## Looking among crystals that contain indium for a given band gap

The target is a band gap of 7.0 eV, within 0.2 eV, and the candidates are 9 crystals that contain indium. Calculations with DD-RSH-CAM in VASP 6.6.1 are run for one of them at a time. The crystal structures were relaxed beforehand with HSE06.

The following table shows the mean atomic mass, which is known for every candidate.

```
candidate    structure  mean atomic mass (u)
Na2InH4IO4      P4/nmm                  29.6
In2S3             R-3c                  65.2
Na2InH4ClO4     P4/nmm                  22.0
AgInTe2          I-42d                 119.5
In2Ge2O7          C2/m                  44.3
Na2InH4BrO4     P4/nmm                  25.7
In2O3             R-3c                  55.5
InCl              Cmcm                  75.1
InI               Cmcm                 120.9
```

Earlier results for crystals that contain indium show that those with a higher mean atomic mass mostly have a smaller band gap, and this guides the choice. Our first choice is In2S3. The result is 1.5 eV. Too low. The next candidate, Na2InH4ClO4, has a lower mean atomic mass of 22.0 u and gives 7.7 eV. The straight line through the two most recent results meets the target at a mean atomic mass near 26.9 u. So Na2InH4BrO4 is next, at 25.7 u, and it gives 7.0 eV. This crystal satisfies the requirement, and we can stop after three runs.